The aim is to find, among 15 crystals of space group P2/m, one whose effective electron mass is 0.26 mₑ to within 0.03 mₑ. Each candidate is calculated in turn with PBE, using SIESTA. From earlier calculations, the band gap is already known for every candidate:

| candidate | band gap (eV) |
|---|---|
| Mg4SiSnO8 | 3.135 |
| Sr4ZrHfO8 | 3.489 |
| Ca4SnPbO8 | 1.728 |
| Mg3ZnCdO5 | 2.030 |
| La4SeSO4 | 2.702 |
| LuYF6 | 7.153 |
| Sc5InN6 | 0.513 |
| MgZn4CdO6 | 0.691 |
| Cd4SiSnO8 | 0.465 |
| Zn4SiSnO8 | 1.650 |
| Mg8ZnCdO10 | 2.710 |
| Ba4SnPbO8 | 1.175 |
| ZnHgPb6Se8 | 0.868 |
| NaLiIr2O4 | 1.303 |
| BaSrCa2F8 | 6.521 |

Among crystals of space group P2/m, a larger band gap has mostly gone with a larger effective electron mass in earlier results. We use that to guide the choice.

To start, we calculate Sr4ZrHfO8 and get 0.63 mₑ.

The value lies above the target, and Ba4SnPbO8, whose band gap of 1.175 eV is smaller, is tried next. The result is 0.48 mₑ.

Being too high, this points towards a smaller band gap. The candidate Sc5InN6, with a band gap of 0.513 eV, gives 0.27 mₑ.

That matches the target of 0.26 mₑ, and the search ends after three runs.